**Selecting a crystal by change in volume per atom from among selenium-doped crystals**

This workflow searches 10 selenium-doped crystals for a change in volume per atom of 0.73 %, accepting results within 0.10 %. Each candidate is calculated in turn with r2SCAN+D3(BJ) in the unnamed plane-wave code.

Earlier calculations give the following values of distance to the site's neighbours for the candidates.

```
candidate   crystal structure                      defect  mean distance to neighbours (Å)
WS2                       R3m  Se-doped, cell of 36 atoms                            2.524
As2S3                    C2/m  Se-doped, cell of 30 atoms                            2.572
SiS2                CdI2 type  Se-doped, cell of 54 atoms                            2.417
Bi2Te3                   R-3m  Se-doped, cell of 35 atoms                            3.158
Zr3Te2                 I4/mmm  Se-doped, cell of 25 atoms                            2.769
MgAl2O4                  Cmcm  Se-doped, cell of 70 atoms                            2.256
Sb2S3                    Pnma  Se-doped, cell of 40 atoms                            2.663
AlIn3BiAs3               Amm2  Se-doped, cell of 32 atoms                            2.687
Zn2In2S5                  R3m  Se-doped, cell of 36 atoms                            2.332
GeO2                 P4_2/mnm  Se-doped, cell of 48 atoms                            1.990
```

In earlier results for selenium-doped crystals, crystals whose distance to the site's neighbours is larger mostly have a change in volume per atom that is smaller. This trend steers the search. The calculation for Se-doped GeO2, the first candidate, yields a change in volume per atom of 1.61 %. Since the value is too high, Se-doped MgAl2O4 is tried next because of its larger distance to the site's neighbours of 2.256 Å. Its result is 3.33 %. This goes against expectation: Se-doped MgAl2O4 brings the value further from the target, so factors other than the distance to the site's neighbours play a part. The search proceeds. As the value exceeds the target, a crystal with a larger distance to the site's neighbours is chosen next. This is Se-doped AlIn3BiAs3, at 2.687 Å, and the result is −1.14 %. The last two results, joined by a straight line, indicate a distance to the site's neighbours of around 2.507 Å. The closest candidate still available is Se-doped WS2 (2.524 Å). Its result is 0.70 %. The value is close enough to 0.73 %, so this is the crystal required.